Volume per atom of Zn2TeS (R3m) as a function of strain along [0001] under uniaxial stress

Goal: find the strain along [0001] under uniaxial stress at which the volume per atom of Zn2TeS (R3m) equals 24.68 Å³ to within 0.02 Å³. Method: PBE calculations in GPAW. Only the following settings can be used in a run: 0, +0.75, +1.5 and +2.25 %.

We start at +1.5 %. The result is 24.77 Å³. At this point the result is too high. It is known that stretching a crystal usually gives it more volume. Applying this, the next setting is +0.75 %, and the run gives 24.68 Å³. This lies within the tolerance around the target, and the search is complete after two runs.